This memo describes a search for the biaxial strain in the plane normal to [001] at which CdIn2Te4 (I-4) has a shortest interatomic distance of 2.795 Å, within 0.001 Å. Each run is a calculation with PBEsol in the unnamed code. Calculations can be run only at the following settings: -3, -2.25, -1.5, -0.75 and 0 %.

A first run at 0 % gives 2.803 Å. So far the result is too high. It is known that stretching a crystal usually moves its atoms apart, and this points to −1.5 % as the next setting. That run gives 2.798 Å. The straight line through the last two points crosses the target at about −2.40 %. Running at −2.25 %, the closest available setting, gives 2.795 Å. With this result inside the tolerance, the search for 2.795 Å is complete after three runs.